The question addressed is which of 9 films with (110) faces reaches an electron affinity of 2.24 eV, within 0.10 eV. The electron affinity is obtained candidate by candidate from PBE+D3(BJ) calculations in SIESTA. The table below lists the band gap of the candidates, taken from earlier calculations.

| candidate | crystal structure | film | band gap (eV) |
|---|---|---|---|
| Rb2KCl3(110) | – | 8 Å, Rb at the surface | 4.7 |
| AlP(110) | zinc blende | 7.8 Å | 1.4 |
| KCl(110) | – | 8 Å, K at the surface | 4.5 |
| Ba2AgSb(110) | Heusler | 8.9 Å | 0.2 |
| InP(110) | zinc blende | 6.2 Å | 0.7 |
| SnC(110) | zinc blende | 8.9 Å, H-capped | 1.8 |
| KNa2Cl3(110) | – | 8 Å, Na at the surface | 3.5 |
| Li2O(110) | antifluorite | 11.5 Å | 3.8 |
| CaGeN2(110) | I-42d | 5.7 Å | 1.6 |

Among films with (110) faces, a larger band gap has in earlier results mostly gone with a smaller electron affinity, and the selection is guided accordingly. Starting with Rb2KCl3(110), one obtains an electron affinity of 0.32 eV. The value is below the target. A smaller band gap is therefore sought, and SnC(110) (1.8 eV) is calculated next, giving 2.69 eV. This is too high, so a crystal with a larger band gap is taken next. The choice is KNa2Cl3(110), with a band gap of 3.5 eV, and it gives 2.34 eV. Accordingly, this is the crystal sought, and the search is concluded.